For Li4TiO4 (Cmcm), we search for the strain along [001] under uniaxial stress that yields a transverse strain of −0.14 %, allowing a deviation of 0.03 %. Each trial is a calculation with PBE in Quantum ESPRESSO. Runs can be made at -1, -0.5, +0.5 and +1 %, but not at values in between or beyond these.

The first run, at −1 %, gives 0.30 %. The result up to this point is too high. It is known that a crystal that is stretched in one direction usually shrinks across it, so the setting has to be shifted accordingly, and with +0.5 % the calculation gives −0.15 %.

This lies within the tolerance of the target, so the search ends here. An interpolation between the runs places the setting for exactly −0.14 % at about +0.467 %.